Among 13 crystals that contain arsenic, one with a band gap of 0.774 eV is wanted, to within 0.050 eV. The band gap is obtained for each candidate in turn with G0W0@PBE, using VASP 6.6.1. The geometries were taken from an earlier relaxation with r2SCAN. Each candidate is listed below together with its mean atomic mass, which is already known.

```
candidate      structure  mean atomic mass (u)
Al3SbAs2           I-4m2                 58.76
Ga3AlAs4            P3m1                 66.98
Al2InAsP2             Cm                 50.94
Tl3AsSe2S             Cm                125.44
Al3Ga3SbAs3P2         Cm                 58.22
B2AsP              P-4m2                 31.88
Ta2SbAsO8             P1                 57.21
Al2AsP              P3m1                 39.96
AlGaIn2As4          Amm2                 78.25
Al3SbAsP            Imm2                 51.43
Ga4InAs5             I-4                 76.83
AlInAsP             Pmm2                 61.92
AlIn3As2P2          Cmm2                 72.90
```

Among crystals that contain arsenic, a higher mean atomic mass has mostly gone with a smaller band gap in earlier results, and the choice of candidates is guided by this. Beginning with Al3Ga3SbAs3P2, the result is 1.463 eV. This is too high, so the next candidate has a higher mean atomic mass: AlGaIn2As4, with 78.25 u. It gives 0.783 eV. The target is reached with AlGaIn2As4, at 0.783 eV.